Among 13 crystals with the wurtzite structure, one with a density of 4.93 g/cm³, within 0.10 g/cm³, is sought. Candidates are calculated one at a time with GFN1-xTB in tblite 0.8.0.

The mean atomic mass of each candidate is already known:

| candidate | mean atomic mass (u) |
|---|---|
| BAs | 42.9 |
| BN | 12.4 |
| BeSe | 44.0 |
| CuCl | 49.5 |
| AgCl | 71.7 |
| AgI | 117.4 |
| GaAs | 72.3 |
| AlP | 29.0 |
| AlAs | 51.0 |
| SiGe | 50.4 |
| GeSn | 95.7 |
| BeTe | 68.3 |
| BP | 20.9 |

Among crystals with the wurtzite structure, a higher mean atomic mass mostly goes with a higher density, according to earlier results. The choice of candidate follows this.

AlP comes first. Its density is 2.24 g/cm³.

The result is too low. Next is GeSn, whose mean atomic mass is higher at 95.7 u, and it gives 5.62 g/cm³.

By a straight line through the last two results, the target lies at a mean atomic mass of roughly 82.1 u. Next is GaAs (72.3 u), with a result of 4.99 g/cm³.

This crystal is the one that was looked for, so the search ends here.